At what biaxial strain in the (0001) plane does the mean nearest-neighbour distance of AlInAsP (P3m1) come to 2.420 Å, within 0.001 Å? Calculations with PET-MAD-S 1.6+D3(BJ) in UPET 0.3.1 answer this. The available settings are limited to -0.75, 0, +0.75 and +1.5 %.

Starting at +1.5 %, the result is 2.441 Å.

Our current value is too high, and stretching a crystal usually moves its atoms apart. The search therefore moves to 0 %, which gives 2.427 Å.

Drawing a straight line through the last two results, we expect the target near −0.75 %. We take the closest available setting, −0.75 %, and get 2.420 Å.

This is close enough to the target, and no further runs are needed.